Among 10 crystals of four elements, we want one whose transverse speed of sound is 3.93 km/s, within 0.10 km/s. The transverse speed of sound is calculated for each candidate in turn, with MACE-MPA-0 in MACE.

Earlier calculations give the following volume per atom for each candidate.

| candidate | volume per atom (Å³) |
|---|---|
| KYNb2O6 (P4/mmm) | 13.24 |
| TiCo2PdSi8 (P4/mmm) | 14.49 |
| VW2Si4Ge2 (Cm) | 13.86 |
| Mg2InAgS4 (I-42m) | 24.24 |
| NbCoIrRu (Pmmm) | 14.12 |
| Be2GeSnBi4 (I-4) | 29.59 |
| Ag2ReTcO8 (I-4) | 15.28 |
| In4BiSbP2 (R3m) | 31.96 |
| Ga2CuPS2 (I-4m2) | 19.86 |
| SiGe2SnO8 (Pmmn) | 9.98 |

The choice is guided by earlier results for crystals of four elements, where a larger volume per atom usually came with a lower transverse speed of sound.

First up is In4BiSbP2, with a transverse speed of sound of 1.60 km/s. We fell short, so the next pick has a smaller volume per atom. That is Ga2CuPS2, with 19.86 Å³, giving 2.74 km/s. Too low. Next is KYNb2O6, whose volume per atom is smaller at 13.24 Å³, and it gives 3.52 km/s. Below target, so on to SiGe2SnO8, where the volume per atom is smaller (9.98 Å³). It gives 4.62 km/s. Summary of where the search ended: after four runs, the results and the guiding rule point to a volume per atom between 9.98 Å³ and 13.24 Å³. None of the candidates we have not yet tried sits in that window. For reference, the nearest value we found was 3.52 km/s, for KYNb2O6.